At which strain along [110] under uniaxial stress does the transverse strain of CsCdF3 (cubic perovskite) reach −0.61 %, within 0.06 %? We answer this with PET-MAD-S 1.6+D3(BJ) calculations in UPET 0.3.1. The available settings are -2, -1, +1 and +2 %. No other settings can be run.

First run: −2 %, giving 0.66 %. The current result is too high. It is known that a crystal that is stretched in one direction usually shrinks across it. This points to −1 %, which gives 0.32 %.

A linear estimate from the last two runs puts the target near +1.7 %. We run at +2 %, the closest setting, and get −0.63 %. This value is within the tolerance of the target. The search took three runs in total.